### The effective electron mass across crystals of space group Cm and how to hit a target

Which of 14 crystals of space group Cm has an effective electron mass of 0.10 mₑ, within 0.02 mₑ? We calculate the effective electron mass for one candidate at a time with mBJ in VASP. The geometries were taken from an earlier relaxation carried out with r2SCAN. The table below summarizes what earlier calculations give for the band gap of each candidate.

| candidate | band gap (eV) |
|---|---|
| MgZnS2 | 4.4 |
| Y2In3BN6 | 1.6 |
| MgZn6CdO8 | 2.6 |
| LaSc5Al2O12 | 5.0 |
| MgZnO2 | 3.9 |
| Cd4Te3Se | 1.6 |
| NaLiY2Se4 | 2.1 |
| Y2SiGeO7 | 6.8 |
| MgZnSe2 | 3.4 |
| MgZnTe2 | 2.8 |
| Al3GaIn2SbAs5 | 1.3 |
| AlIn3O6 | 2.9 |
| Cd4TeSe3 | 1.6 |
| AlGa6InN8 | 2.6 |

Earlier work on crystals of space group Cm suggests a helpful rule for them: where the band gap is larger, the effective electron mass is mostly larger as well. This guides the choice.

1. The first candidate is MgZnTe2, with an effective electron mass of 0.22 mₑ.
2. Too high, so a smaller band gap is called for. The next choice is MgZn6CdO8, at 2.6 eV, and it yields 0.34 mₑ.
3. The outcome for MgZn6CdO8 runs against the rule of thumb, so the band gap cannot be all that matters. We proceed with the remaining candidates. Since the result is above the target, the next candidate should have a smaller band gap. We pick Y2In3BN6 (1.6 eV), which gives 0.33 mₑ.
4. With the result above the target, we try Al3GaIn2SbAs5, whose band gap of 1.3 eV is smaller. Its result is 0.11 mₑ.

It therefore matches the target of 0.10 mₑ, and the search is complete.